**Selecting from crystals of space group Immm by longitudinal speed of sound**

We look for a crystal with a longitudinal speed of sound of 8.11 km/s within 0.20 km/s among 17 crystals of space group Immm. Each candidate gets its own PBEsol calculation in VASP 6.6.1. For each candidate, the table gives the volume per atom known from earlier calculations.

```
candidate  volume per atom (Å³)
Ge3PbO8                    10.6
Mg4CdO5                    10.2
NiCu2                      11.0
Sr2MnO3                    14.3
HfSi2SnO8                  10.0
Ti2VC3                      9.5
HfSi3O8                     9.0
Sr2PbO3                    17.3
Li9Bi2Sb                   17.9
K2PdO2                     16.9
Al2InN3                     9.8
NbMo3                      15.8
Sr2PdSe3                   26.3
Na2TiO3                    10.6
MgZn3F8                    11.5
K2TiO3                     13.4
InTe                       29.0
```

Among crystals of space group Immm, a larger volume per atom mostly goes with a lower longitudinal speed of sound, according to earlier results. This guides our choice of candidates.

A first calculation for Ti2VC3 yields 10.29 km/s. Since the value is too high, we choose NbMo3, with a larger volume per atom of 15.8 Å³, and obtain 6.37 km/s. A straight line through the last two results places the target at a volume per atom of about 13.0 Å³. Among the remaining candidates, K2TiO3 comes nearest, with 13.4 Å³, and gives 6.22 km/s. Contrary to the rule, K2TiO3 lands further from the target, so other factors besides the volume per atom matter. We continue. We need a smaller volume per atom and take Al2InN3, with 9.8 Å³. It returns 8.40 km/s. A linear estimate from the last two results suggests a volume per atom of roughly 10.3 Å³. The closest remaining candidate is Mg4CdO5 (10.2 Å³), which yields 7.77 km/s. Too low, so we turn to a smaller volume per atom and pick HfSi2SnO8 (10.0 Å³). The result is 7.99 km/s. With this the target 8.11 km/s is reached, and this crystal is our answer. The search uses six runs.